At which pressure does LiTaO3 (R-3c) reach a change in volume per atom of -7.2 %, within 0.3 %? Runs with PET-MAD-S 1.6 in UPET answer this. The grid of settings is fixed at 4, 8, 12 and 16 GPa, so every run has to use one of these.

At 12 GPa the result is -6.3 %.

The value is above target. To find the direction, a second run at 16 GPa gives -7.9 %. 12 GPa and 16 GPa are adjacent settings whose results enclose -7.2 %. Neither is within tolerance, so the search stops without a match. 16 GPa is nearer, at -7.9 %. By linear interpolation the target would be reached at about 14.2 GPa.